Task: find the biaxial strain in the (0001) plane that brings the density of Pt6RhIr (P-6m2) to 21.37 g/cm³. The result may deviate by 0.04 g/cm³. We compute with PBEsol in the unnamed code. The available settings are -3.6, -2.4, -1.2 and 0 %. No others can be used.

At 0 %, the first run yields 20.55 g/cm³. The value so far is too low. We know that stretching a crystal usually lowers its density. The next setting is therefore -2.4 %. It gives 21.09 g/cm³. From the last two runs, a straight line gives about -3.6 %. We take -3.6 %, the nearest setting. It returns 21.38 g/cm³. The target of 21.37 g/cm³ is met within the tolerance. The search stops here.

The runs are summarized in the following table. They appear in the order in which they were carried out.

```
strain (%),density (g/cm³)
0,20.55
-2.4,21.09
-3.6,21.38
```